We want the volume per atom of GaInP2 (P3m1) to come to 22.5 Å³, give or take 0.1 Å³, and we look for the biaxial strain in the (0001) plane that does this. Each run is an r2SCAN calculation in VASP. Our choice is restricted to -2.4, -1.2, 0, +1.2 and +2.4 %, because these are the only settings at which a run can be done.

At 0 %, the starting point, the result is 22.9 Å³.

The current value is too high, and since stretching a crystal usually gives it more volume, we choose -1.2 % for the next run. It yields 22.5 Å³.

With 22.5 Å³ at -1.2 %, we are within range of 22.5 Å³, and the search ends after two runs.